Calculations with rVV10 in the unnamed code are used to find the pressure at which the volume per atom of Au5HCl4 (I4/mmm) comes to 21.023 Å³, to within 0.200 Å³. Calculations are available only at 0, 1.5, 3 and 4.5 GPa.

The first run, at 3 GPa, gives 21.884 Å³.

So far the result is too high. It is known that pressure lowers the volume per atom. The search therefore moves to 4.5 GPa, and the result there is 21.127 Å³.

The value is thus close enough to the target of 21.023 Å³, and the search concludes.